We look for a crystal among 8 crystals of space group P-6m2 whose elastic constant C13 is 103 GPa, to within 3 GPa. Candidates are calculated one by one with PET-OMat-S in UPET 0.3.1. For each candidate, the mean nearest-neighbour distance from earlier calculations is as follows.

```json
[
  {"candidate": "Ta2Nb2CrN5", "mean nearest-neighbour distance (Å)": 2.197},
  {"candidate": "CdNi6Hg2Pb3", "mean nearest-neighbour distance (Å)": 2.664},
  {"candidate": "Mn2CoCuSn2", "mean nearest-neighbour distance (Å)": 2.588},
  {"candidate": "Cu6PtIr", "mean nearest-neighbour distance (Å)": 2.598},
  {"candidate": "TaNb3N4", "mean nearest-neighbour distance (Å)": 2.222},
  {"candidate": "Al5Co3Ir2", "mean nearest-neighbour distance (Å)": 2.578},
  {"candidate": "TiWPS", "mean nearest-neighbour distance (Å)": 2.455},
  {"candidate": "TiMoCS", "mean nearest-neighbour distance (Å)": 2.242}
]
```

Among crystals of space group P-6m2, a larger mean nearest-neighbour distance has mostly gone with a lower elastic constant C13 in earlier results. We use this to pick the next candidate.

1. For the first candidate, CdNi6Hg2Pb3, the elastic constant C13 comes out as 55 GPa.
2. The value lies below the target. The next candidate, TiWPS, has a smaller mean nearest-neighbour distance of 2.455 Å and yields 101 GPa.

The result for TiWPS is 101 GPa, which meets the target of 103 GPa after two runs.